**Strain along a shortest lattice vector under uniaxial stress and the mean nearest-neighbour distance of GeC (single layer)**

The target was a mean nearest-neighbour distance of 1.849 Å, within 0.001 Å, for GeC (single layer), to be reached by choosing the strain along a shortest lattice vector under uniaxial stress. The calculations were done with PBEsol in VASP. The calculations could be set up only at the following settings: -0.8, 0, +0.8 and +1.6 %.

The first run, at 0 %, gave 1.855 Å. The value so far was too high. Since stretching a crystal usually moves its atoms apart, the next run used -0.8 %, which gave 1.849 Å. Since this lay within the tolerance, the search was complete.